### CaYPS (P4/mmm): finding the biaxial strain in the (100) plane that gives the wanted density

Goal: a density of 3.583 g/cm³ for CaYPS (P4/mmm), within 0.006 g/cm³, by adjusting the biaxial strain in the (100) plane. Calculations: PBEsol, SIESTA 5.4.2. I have -2.4, -1.6, -0.8 and 0 % to choose from when setting up runs, and nothing in between.

At -2.4 % the result is 3.708 g/cm³. The result so far is too high. Since stretching a crystal usually lowers its density, I moved to -0.8 %, which gives 3.627 g/cm³.

By a straight line through the two latest results the target lies at about +0.07 %. At 0 %, the closest available, I get 3.587 g/cm³. That is close enough to 3.583 g/cm³, so I ended the search here.

For reference, I have collected all of these runs below in the order I ran them.

```
strain (%),density (g/cm³)
-2.4,3.708
-0.8,3.627
0,3.587
```